Search among crystals of two elements for a target volume per atom

Among 10 crystals of two elements, the search looks for a volume per atom of 19.4 Å³, allowing 0.6 Å³. Each candidate is calculated separately with PW91 in GPAW.

For each candidate, the mean atomic mass is known in advance. The table lists it.

```
candidate,structure,mean atomic mass (u)
TaRu,CsCl type,141.01
NbW,rock salt,138.37
CuO,CsCl type,39.77
GaAs,wurtzite,72.32
CdS,wurtzite,72.23
TiO2,P4_2/mnm,26.62
SnO2,rutile,50.24
FeO,rock salt,35.92
CuO,WC type,39.77
AlN,wurtzite,20.49
```

Previous results on crystals of two elements indicate that the volume per atom is mostly larger when the mean atomic mass is higher. This trend directs the search. Run 1: CuO (CsCl type), with a volume per atom of 9.2 Å³. The value is too low. The candidate NbW has a higher mean atomic mass, 138.37 u, and its result is 19.2 Å³. This matches 19.4 Å³ within the tolerance. The search ends here.